Task: find the share of Ir replaced by Ni at which Ir (fcc) has a Young's modulus of 380.0 GPa, give or take 20.0 GPa. Each run uses PBE in VASP. We can only run the calculations at 0, 25, 50, 75 and 100 %.

At 75 %, the starting point, the value is 278.3 GPa. The value is below the target. To find out which way to move, we add a run at 100 %. This gives 243.2 GPa. On a straight line through the last two results, the target lies at about 3 %. At 0 %, the nearest available setting, we get 545.7 GPa. A linear estimate from the last two points puts the target near 55 %. We run at 50 %, the closest setting on offer, and get 337.2 GPa. The results at 0 % and 50 % bracket the target. We try 25 %, which lies between them, and get 391.6 GPa. That lies within the tolerance. The search is complete after five runs.